This study seeks the biaxial strain in the (001) plane that brings the band gap of MgGa4CdO8 (F-43m) to 2.319 eV, within 0.003 eV, by means of PBEsol calculations with Quantum ESPRESSO 7.5. The available runs are restricted to settings of -2, -1, 0, +1 and +2 %.

At +2 %, the first result is 2.113 eV. A result that is too low at the outermost setting leaves only one direction open. The subsequent run therefore used 0 %, for which the value was 2.297 eV. The change was in the correct direction yet insufficient. Continuing to -2 % yields 2.321 eV. With this result inside the tolerance, the search is complete after three runs in total.